We sought the share of Rb replaced by K at which the volume per atom of Rb2NiO2 (I4/mmm) reaches 23.73 Å³ within 0.20 Å³, using PBE calculations in VASP. Calculations are available only at the following settings: 0, 25, 50, 75 and 100 %.

An initial calculation at 50 % yields 22.27 Å³. The value falls short of the target. To establish the direction of change, a second calculation was performed at 100 %, yielding 20.68 Å³. A straight line through the last two runs reaches the target at about 4 %. The nearest available setting, 0 %, gives 23.73 Å³. The tolerance is thus satisfied, and the search terminates after three runs.